Calculations with PET-OMat-S in UPET are used to identify which of 14 crystals that contain tantalum reaches a Young's modulus of 114.11 GPa, within 20.00 GPa. The candidates are treated one at a time. For each candidate, the formation energy is already known from previous calculations:

```
candidate           formation energy (eV/atom)
Ta6AlGa (Pm-3)                          -0.119
Ta3Nb4Ru7 (P4mm)                        -0.240
TaNbN2 (Pm)                             -1.119
TaVTe4Se4 (P2)                          -0.352
TaNb2VN4 (P-6m2)                        -1.137
TaMoCN (Pmm2)                           -0.690
ScTaC2 (R-3m)                           -0.736
Hf2TaW2C5 (C2/m)                        -0.485
TiTaCo6 (P4/mmm)                        -0.255
TaMn6PtN2 (P4/mmm)                      -0.311
Ta2VC3 (Immm)                           -0.555
HfTaC2 (P-6m2)                          -0.596
TaNbN2 (P4/mmm)                         -0.905
Ta2NbV3N6 (P-6)                         -1.082
```

The choice of candidates is guided by a trend seen in earlier results for crystals that contain tantalum, in which a higher formation energy is mostly accompanied by a lower Young's modulus.

The first candidate is ScTaC2, whose Young's modulus comes out as 413.28 GPa. The last result lies above the target, which points to a crystal with a higher formation energy. Ta6AlGa, at -0.119 eV/atom, produces 121.76 GPa. This is the crystal the search was meant to find, and it took two runs to reach it.